The search looks among 8 crystals of space group Cmmm that contain oxygen for one with a minimum direct gap of 4.67 eV ± 0.10 eV. Candidates are calculated one by one with evGW0@r2SCAN in VASP 6.6.1. The structures had been relaxed with r2SCAN before these calculations. The mean atomic mass of each candidate is already known and listed below.

| candidate | mean atomic mass (u) |
|---|---|
| Hf3SnO8 | 65 |
| Hf3GeO8 | 61 |
| Si3GeO8 | 24 |
| BiSbSeO2 | 88 |
| Si3SnO8 | 28 |
| HfGeO4 | 53 |
| ZrHf3O8 | 63 |
| Hf3TiO8 | 59 |

Among crystals of space group Cmmm that contain oxygen, a higher mean atomic mass has mostly gone with a smaller minimum direct gap in earlier results, and the search uses this as a guide. We start with Hf3GeO8: 2.86 eV. To bring the value up, Si3SnO8 is chosen for its lower mean atomic mass of 28 u. It yields 6.43 eV. Since the value is above the target, the next candidate has a higher mean atomic mass: HfGeO4 at 53 u, giving 3.90 eV. With three runs completed, the results and the guiding rule narrow the mean atomic mass of the wanted crystal to the range from 28 u to 53 u. The candidate list contains no untried crystal in this range, so the search ends here. The nearest result was 3.90 eV, for HfGeO4.